The aim is to identify, among 9 single layers, a crystal whose electron affinity is 4.0 eV to within 0.1 eV. Candidates are calculated one after another with RPBE using GPAW. The crystal structures were relaxed beforehand with PBE.

For reference, the band gaps of the candidates, taken from earlier calculations, are as follows.

| candidate | band gap (eV) |
|---|---|
| Sb2Se3 | 0.810 |
| TiSnS4 | 0.161 |
| As2Se3 | 0.715 |
| Bi2Se3 | 1.187 |
| GaP | 1.254 |
| InI | 2.315 |
| ZrSeS | 0.850 |
| Sb2Te3 | 0.743 |
| InBr | 2.544 |

The search draws on a tendency seen in earlier results for single layers, where those with a larger band gap mostly have a smaller electron affinity.

InI is taken first. Its electron affinity comes out as 2.4 eV. Since the result is below target, GaP is chosen for its smaller band gap of 1.254 eV. It gives 3.9 eV. This value lies within the tolerance, which identifies the crystal sought. The search stops after two runs.